The aim was to find which of 13 crystals of three elements had a density of 6.96 g/cm³, within 0.20 g/cm³. The density was calculated for one candidate at a time with PET-OMat-S in UPET.

Known values of the mean atomic mass for the candidates were as follows:

| candidate | mean atomic mass (u) |
|---|---|
| Mn3Ga4Ni9 (P4/mmm) | 61 |
| SrZrO3 (Pnma) | 45 |
| ZnNiTe2 (P-3m1) | 95 |
| Ga2InSb3 (I-4m2) | 103 |
| CrPtTe2 (P-3m1) | 126 |
| Zr2CN (P-3m1) | 52 |
| CrW3O12 (P4) | 50 |
| Y2Ti2O7 (Fd-3m) | 35 |
| TlGeI3 (P2_1/m) | 132 |
| TiSi3O8 (P2/m) | 22 |
| Au9HgSn2 (C2) | 184 |
| Si12Sn3C (P3m1) | 44 |
| ZrTi3B8 (P6/mmm) | 27 |

Among crystals of three elements, earlier results had shown that the density was mostly higher where the mean atomic mass was higher. The candidates were picked with this in mind. The calculation for ZrTi3B8, taken first, gave 4.92 g/cm³. The value was below the target. A higher mean atomic mass was needed, and Mn3Ga4Ni9, at 61 u, gave 8.49 g/cm³. By a straight line through the last two points, the target lay at a mean atomic mass of about 46 u. Among the remaining candidates SrZrO3 was nearest (45 u) and gave 5.32 g/cm³. Drawing a straight line through the last two results gave a mean atomic mass of about 53 u. Zr2CN, at 52 u, was closest among those left and gave 6.86 g/cm³. This was the crystal that was sought, and the search stopped after four runs.